# Screening of point defects in crystals that contain lead for a target substitution energy

Target: a substitution energy of -0.874 eV within 0.200 eV, among 10 point defects in crystals that contain lead. Each candidate was calculated individually with PET-OMat-S+D3(BJ) using UPET 0.3.1.

The candidates and their distances to the site's neighbours, as obtained in earlier calculations, are as follows.

| candidate | crystal structure | defect | mean distance to neighbours (Å) |
|---|---|---|---|
| TiSnPb2O6 | P4mm | Ta-doped, cell of 40 atoms | 2.01 |
| PbBrF | P4/nmm | I-doped, cell of 24 atoms | 3.52 |
| PbO2 | Pa-3 | Al-doped, cell of 48 atoms | 1.97 |
| HfTiPb2O6 | P4mm | Sb-doped, cell of 40 atoms | 2.16 |
| ScTaPb2O6 | Amm2 | Al-doped, cell of 30 atoms | 1.81 |
| PbI2 | P6_3mc | In-doped, cell of 24 atoms | 3.17 |
| TiPb2S6 | P-3m1 | Al-doped, cell of 36 atoms | 2.44 |
| PbTiO3 | P4mm | In-doped, cell of 30 atoms | 2.39 |
| ZrTi2Pb3O9 | Pm | Hf-doped, cell of 30 atoms | 2.05 |
| SnPb2I4Br2 | P3m1 | Te-doped, cell of 36 atoms | 3.11 |

The choice of candidates relied on earlier results for point defects in crystals that contain lead, in which the substitution energy is mostly higher where the distance to the site's neighbours is larger.

First, Al-doped PbO2 was calculated. The result is -3.227 eV. The value lies below the target. Al-doped TiPb2S6, whose distance to the site's neighbours is larger at 2.44 Å, was calculated next and gives -2.063 eV. A straight line through the last two results puts the target at a distance to the site's neighbours of about 2.92 Å. Of the remaining candidates, Te-doped SnPb2I4Br2 (3.11 Å) comes nearest and gives 2.283 eV. The search ended without a match. From the results obtained and the selection rule, the target crystal is expected to have a distance to the site's neighbours between 2.44 Å and 3.11 Å, but none of the untried candidates falls in this interval. The closest value was obtained for Al-doped TiPb2S6, at -2.063 eV.